Finding the share of Ti replaced by Hf at which TiO2 (P4_2/mnm) reaches a target density

Target: a density of 8.1 g/cm³ ± 0.3 g/cm³ for TiO2 (P4_2/mnm). Runs with PBE in VASP vary the share of Ti replaced by Hf until the target is met. Runs are possible only at 0, 25, 50, 75 and 100 %.

The first run, at 25 %, gives 5.6 g/cm³.

That is too low. One run does not show which way to go, so a second run follows at 0 %. It gives 4.1 g/cm³.

A linear estimate places the target at about 67 %. Since 75 % is the nearest available setting, the next run uses it and gives 8.1 g/cm³.

This meets the target of 8.1 g/cm³ within the tolerance, and the search stops.